At which pressure does the density of WMo3S8 (Pmm2) come to 6.430 g/cm³, within 0.020 g/cm³? We determine this with PET-OMAD-S+D3(BJ) in UPET. Only the settings 0, 1.5, 3 and 4.5 GPa are open to calculation.

A first calculation at 0 GPa gives 6.165 g/cm³. The value so far is too low. Since pressure raises the density, the next run moves to 3 GPa, which gives 6.394 g/cm³.

The result approaches the target but does not reach it. A run further on, at 4.5 GPa, gives 6.490 g/cm³. The target of 6.430 g/cm³ lies between the results for 3 GPa and 4.5 GPa, two neighbouring settings, but neither result falls within the tolerance. The closer of the two is 3 GPa, with 6.394 g/cm³. A straight line between both results reaches the target at about 3.6 GPa.